This search determines the pressure that gives TiTaAl2 (Pmmm) a lattice parameter a of 2.8899 Å within 0.0010 Å. Each run is a SevenNet-0 calculation in SevenNet. The available settings are limited to 0, 1.5, 3 and 6 GPa.

The initial run is at 0 GPa. It gives 2.9192 Å.
The last result is too high. Given that pressure usually shortens the lattice parameters, the search moves to 3 GPa. This setting yields 2.9004 Å.
A straight line through the last two runs reaches the target at about 4.7 GPa. The nearest available setting is 6 GPa, which gives 2.8895 Å.
The value falls inside the tolerance, which ends the search.